At which thickness of a film with (001) faces does the mean nearest-neighbour distance of InN (rock salt) reach 2.3255 Å, within 0.0010 Å? This is answered with SevenNet-l3i5 calculations in SevenNet. The calculations are limited to 4.7, 9.3, 14 and 18.6 Å, and no other settings are possible.

Starting at 4.7 Å, the value comes out as 2.2581 Å. Next run: 9.3 Å, which gives 2.3159 Å. It was chosen because the first run used a setting at one end of the range and gave too low a value, so all remaining candidates lie on one side. The direction was right but the step too small. A run at 14 Å gives 2.3257 Å. The result falls within the tolerance. No further runs are needed.